In this exercise we look for the strain along [100] under uniaxial stress at which BiFeO3 (P4mm) has a density of 7.89 g/cm³, within 0.01 g/cm³. The calculations are done with rev-vdW-DF2 in VASP 6.6.1. The setting cannot be varied freely here, because results can be obtained at -1.5, 0, +1.5 and +3 % and at no other values.

We begin at 0 % and obtain 7.93 g/cm³. At this stage the value is too high. It is known that stretching a crystal usually lowers its density, and so the setting +3 % should bring the value closer to the target. The run gives 7.86 g/cm³. If the last two results are joined by a straight line, the target falls at about +1.7 %. We calculate at +1.5 %, the available setting nearest to it, and get 7.89 g/cm³. The result is within the tolerance of the target, so we stop here, having made three runs.